The task is to pick from 12 single layers the one whose ionisation energy is 6.52 eV, to within 0.10 eV. Each candidate in turn is calculated with HSE06@PBE, using GPAW. The geometries come from an earlier relaxation with PBE.

The band gap of every candidate is known from earlier calculations. The table lists them.

```
candidate    band gap (eV)
ZnSiCl6              5.281
Mg2GeSe6S            2.215
YGeSbSe4             1.676
SnO2                 4.093
ZnHgCl4              3.763
GaSb3Te4Se2          0.912
MgHgBr4              3.174
Si4Sn2As3P3          2.238
AlBN2                4.595
Ga2NCl               3.120
Al2NCl               3.436
In2NCl               1.695
```

A guide for single layers: when the band gap is larger, the ionisation energy is mostly higher. Earlier results show this.

1. The first calculation, for ZnHgCl4, gives an ionisation energy of 8.37 eV.
2. The result exceeds the target, so a smaller band gap is needed. Mg2GeSe6S has 2.215 eV and gives 6.57 eV.

This is the crystal we looked for.